Here the pressure is varied until the band gap of W4SeS7 (P3m1) comes to 0.645 eV, allowing 0.006 eV either way. Each run is an LDA calculation in Quantum ESPRESSO. The atomic positions and cell shapes were taken from a prior PBE+D3(BJ) relaxation. Only the following settings can be run: 0, 0.5, 1 and 2 GPa.

A first run at 1 GPa comes out at 0.612 eV. This is too low. One run does not show which direction to move in, so the second run is at 0 GPa, giving 0.678 eV. A linear estimate based on the last two runs suggests 0.50 GPa. The closest setting is 0.5 GPa, and the calculation there gives 0.643 eV. That is within the tolerance, so 0.5 GPa is the answer, with a value of 0.643 eV. The search took three runs.

For reference, the table below lists every run from above in the order they were run.

| pressure (GPa) | band gap (eV) |
|---|---|
| 1 | 0.612 |
| 0 | 0.678 |
| 0.5 | 0.643 |